Among 10 crystals of space group Imm2 that contain carbon, we search for one with a density of 3.75 g/cm³ within 0.30 g/cm³, calculating each candidate separately with PBEsol in VASP.

For every candidate, the mean atomic mass is known in advance:

| candidate | mean atomic mass (u) |
|---|---|
| TaNb3C4 | 63.5 |
| Zr3HfNbC3N2 | 60.9 |
| TaNbMoC3 | 67.6 |
| Hf3Ti2Nb2C7 | 64.4 |
| Si7Ge4C3 | 37.4 |
| TaWC2 | 97.2 |
| Ti5Mo2C3N4 | 37.4 |
| TaNbWC3 | 82.3 |
| HfTa2W2C5 | 96.8 |
| TaNbCrC3 | 60.3 |

Here we rely on earlier results for crystals of space group Imm2 that contain carbon, in which a higher mean atomic mass mostly goes together with a higher density.

The first candidate is TaNbWC3, whose density comes out as 12.74 g/cm³.

Too high, then. Next is Si7Ge4C3, whose mean atomic mass of 37.4 u is lower, and it yields 3.93 g/cm³.

That result matches the target of 3.75 g/cm³, and the search stops after two runs.